At which biaxial strain in the (001) plane does ScHf2TaO8 (I-4) have a density of 8.45 g/cm³? A deviation of up to 0.02 g/cm³ is accepted. The search uses PET-OMat-S calculations run in UPET. Calculations can be performed at 0, +1, +2 and +3 % and at no other setting.

The first run is made at 0 %. It gives 8.80 g/cm³. The current value is too high. It is known that stretching a crystal usually lowers its density. The next setting is chosen on that basis. The run uses +1 %. It gives 8.68 g/cm³.

By a straight line through the last two points, the target lies near +2.9 %. +3 % is the nearest setting available. It yields 8.44 g/cm³. This matches the target of 8.45 g/cm³ closely enough. The search ends.